For Na5LiSe6 (P-62m), the strain along [001] under uniaxial stress is sought at which the transverse strain comes to -0.343 % within 0.040 %. The runs use PET-MAD-S 1.6 in UPET. Calculations are available only at the following settings: -1.6, -0.8, +0.8 and +1.6 %.

The first run, at -0.8 %, gives 0.181 %.

The result is too high, and because a crystal that is stretched in one direction usually shrinks across it, the next setting is +1.6 %. It yields -0.362 %.

The target of -0.343 % is thus met within the tolerance, and the search stops here.

Exactly -0.343 % would follow at about +1.516 %, by interpolation between the runs.